The target is a minimum direct gap of 1.283 eV for Zn2Cd3HgS6 (Cm), within 0.005 eV, and the variable to adjust is the strain along [100] under uniaxial stress. Each run was a calculation with SCAN in VASP 6.6.1. Prior to the calculations reported here, each structure was relaxed with r2SCAN. Because the available runs cover just -1.2, 0, +1.2 and +2.4 %, the question can only be answered to the resolution of these settings.

At 0 %, the first calculation gives 1.258 eV. The value is below the target, but with only one result the direction is unclear, so I tried −1.2 % next, which gives 1.285 eV. As this falls within the tolerance, no further runs were needed.